Determination of the biaxial strain in the (010) plane at which NbV3O8 (C2/m) attains a specified mean nearest-neighbour distance

The task is to find the biaxial strain in the (010) plane at which NbV3O8 (C2/m) has a mean nearest-neighbour distance of 1.9278 Å, to within 0.0010 Å. The answer is sought through PBEsol calculations in VASP. Results can be obtained at -1.5, -0.75, 0, +0.75 and +1.5 % and at no other setting.

The first calculation, at 0 %, yields 1.9371 Å.

It is known that stretching a crystal usually moves its atoms apart. With the current value too high, the appropriate next setting is therefore −0.75 %, giving 1.9284 Å.

The result meets the target within the tolerance, and the search stops here, after two runs.